### Which of the crystals that contain platinum has the wanted maximum zone-centre phonon frequency without LO shift

Which of 11 crystals that contain platinum has a maximum zone-centre phonon frequency without LO shift of 224.4 cm⁻¹, within 5.0 cm⁻¹? To find out, we calculate the maximum zone-centre phonon frequency without LO shift with PET-OMat-S in UPET for one candidate after another.

The mean atomic mass of each candidate is already known and is listed below.

| candidate | structure | mean atomic mass (u) |
|---|---|---|
| Ni4PtGe3 | Pm | 81.0 |
| FeNiPdPt | P2/m | 104.0 |
| Al6Pt3Rh | P3m1 | 85.0 |
| NiCu6Pt | Fm-3m | 79.4 |
| Pd3PtSi3Ge | Pm | 83.9 |
| Zn3Ga2Pt3 | Pmm2 | 115.1 |
| Al3CoPtRh | P4mm | 73.0 |
| NiPt2Si6 | P-3m1 | 68.6 |
| Cu3Pt2 | R-3m | 116.2 |
| FeNi2Pt | R-3m | 92.1 |
| Pt6WMo2 | C2/m | 171.8 |

For crystals that contain platinum, earlier results suggest that a higher mean atomic mass usually comes with a lower maximum zone-centre phonon frequency without LO shift, and the search follows this.

The search begins with Ni4PtGe3, and the result is 295.1 cm⁻¹. Since the result exceeds the target, the next choice is Zn3Ga2Pt3, whose mean atomic mass of 115.1 u is higher. It yields 221.7 cm⁻¹. This is the crystal we were looking for, and the search ends here.